Calculations with PBE in VASP are used to find at which strain along [100] under uniaxial stress the Fermi velocity of WMoN2 (Pmm2) comes to 5.367 ×10⁵ m/s, within 0.006 ×10⁵ m/s. Runs could be performed at -1.5, -0.75, 0, +0.75 and +1.5 % and at no other settings.

To begin with, a run at +0.75 % gives 5.306 ×10⁵ m/s. The value falls short of the target, and with only one run the direction is unknown. A second run at 0 % gives 5.339 ×10⁵ m/s. On a straight line through the two latest results, the target falls at about -0.64 %, and the run at -0.75 %, the nearest available setting, gives 5.365 ×10⁵ m/s. Since this is within the tolerance of the target value, the search was complete after three runs.